At what shear strain between [001] and [110] does the mean nearest-neighbour distance of AlAs (zinc blende) come to 2.441 Å within 0.001 Å? I determined this with r2SCAN calculations in VASP. The available runs cover 0, +1.2, +2.4 and +3.6 % and nothing in between.

I start at 0 % and get 2.458 Å. My first run used a setting at one end of the available range, and the value came out too high. That left only the settings on one side. I ran +1.2 % next, and it gave 2.452 Å. A linear estimate gives about +3.4 %. The nearest available setting is +3.6 %, and there the value is 2.441 Å. That is close enough, so no further runs were needed.